Matching the effective electron mass to a target across crystals of four elements

One of 9 crystals of four elements is wanted whose effective electron mass is 0.70 mₑ within 0.02 mₑ. The effective electron mass comes from BLYP runs in VASP, one crystal per run. Geometries come from an earlier relaxation with PBE. The candidates and their minimum direct gaps, as obtained in earlier calculations:

```
candidate   structure  minimum direct gap (eV)
Ba2HgB2O6        R-3m                     1.54
Y2NbBiO7         Imma                     2.22
GaIn2BiSe6         R3                     0.93
GeSnTeS            Cm                     0.56
Y2TaBiO7         Imma                     2.27
Y2BiSbO7         Imma                     2.85
GaIn2BiS6          R3                     1.44
Sr2ZrHfO6        I4/m                     3.96
Ba2NaLiAs2      P-62m                     0.79
```

The minimum direct gap serves as a guide here, since earlier results for crystals of four elements show that a larger minimum direct gap mostly comes with a larger effective electron mass.

The calculation for Ba2HgB2O6, the first candidate, yields 0.41 mₑ. Since that is too low, Y2BiSbO7, with a larger minimum direct gap of 2.85 eV, is next. Result: 0.71 mₑ. Y2BiSbO7 meets the target with 0.71 mₑ, after two runs.